### Finding the pressure at which LaYO3 (P3m1) reaches a target density

Which pressure gives LaYO3 (P3m1) a density of 6.268 g/cm³? We accept results within 0.040 g/cm³. The calculations use Quantum ESPRESSO with PBE. The available settings are 0, 5, 10 and 20 GPa. Runs at any other setting are not possible.

At 20 GPa, the first run gives 6.839 g/cm³. With the value too high, and knowing that pressure raises the density, we choose 5 GPa. This run gives 6.243 g/cm³. The value matches 6.268 g/cm³ within the tolerance, and no further run is needed.